# Search for the biaxial strain in the (001) plane at which ZrCuSi2 (P4/nmm) reaches a target mean nearest-neighbour distance

Which biaxial strain in the (001) plane gives ZrCuSi2 (P4/nmm) a mean nearest-neighbour distance of 2.494 Å, within 0.002 Å? This is determined with r2SCAN in VASP. The available settings are limited to -3, -2, -1 and 0 %.

Starting at 0 % gives 2.534 Å. So far the result is too high, and because stretching a crystal usually moves its atoms apart, the search moves to -2 %: 2.508 Å. Taking the last two runs as a straight line, the target falls at about -3.1 %. The closest setting available, -3 %, yields 2.495 Å. This is within the tolerance. The search is complete after three runs.